We want the thickness of a film with (110) faces at which MgO (rock salt) has a minimum direct gap of 2.172 eV, within 0.006 eV. The calculations for this are done with PBEsol in VASP 6.6.1. For this question, the runs are limited to 4.5, 10.4, 16.4 and 22.3 Å. Other settings cannot be computed here.

The first run, at 22.3 Å, gives 2.185 eV. Here is what we know so far: the first run used the end of the range, and its value is too high. The remaining settings all lie on one side of it. Trying 10.4 Å next, we get 2.088 eV. The target lies between the results at 10.4 Å and 22.3 Å, so the next run is at 16.4 Å, which lies between them. It gives 2.171 eV. This falls within the tolerance, so the search is finished.